At what biaxial strain in the (0001) plane does the in-plane stress of KSbN2O8 (R-3) come to 3.007 GPa within 0.400 GPa? I determined this with PBE calculations in Quantum ESPRESSO 7.5. The available runs cover -3, -1.5, +1.5 and +3 % and nothing in between.

Starting at +1.5 %, I obtain 1.719 GPa. At this point the value was too low, and it is known that more stretching needs more tensile stress. Following that, I tried +3 %, which gave 3.236 GPa. This result meets the target within the tolerance, and two runs were enough. By interpolation between runs, the value would be exactly 3.007 GPa at about +2.77 %.